Calculations with LDA in CP2K are used to find at which biaxial strain in the (0001) plane the band gap of GeBi2Te4 (R-3m) equals 0.349 eV, within 0.008 eV. Calculations are available only at -1, 0, +1 and +2 %.

At 0 %, the first calculation gives 0.416 eV. That is too high. To find out which way the value moves, a second run is made at -1 %, and it gives 0.458 eV. The last two runs, joined by a straight line, point to about +1.6 %. The nearest setting on offer is +2 %. It gives 0.327 eV. The target lies between the results at 0 % and +2 %, so the next run is at +1 %, between the two. It gives 0.369 eV. Since +1 % and +2 % are neighbouring settings whose results bracket the target of 0.349 eV, and neither is within the tolerance, no setting fits. The best available is +1 %, giving 0.369 eV. Joining the two results by a straight line suggests about +1.5 %.